Setting the in-plane stress of ZnSe (zinc blende) by biaxial strain in the (001) plane

Using LAMMPS 22 Jul 2025 at the Stillinger-Weber level, we searched for the biaxial strain in the (001) plane giving ZnSe (zinc blende) an in-plane stress of 1.824 GPa, within 0.200 GPa. We can carry out calculations at -2, -1, +1 and +2 %, and at no other settings.

At −2 % the result is −1.893 GPa. More stretching needs more tensile stress, as is well established. With the value too low, the search moves to −1 % and obtains −0.910 GPa. Drawing a straight line through the last two results suggests about +1.8 %. The nearest setting we can use is +2 %, giving 1.927 GPa. Close enough to 1.824 GPa, so the search is complete.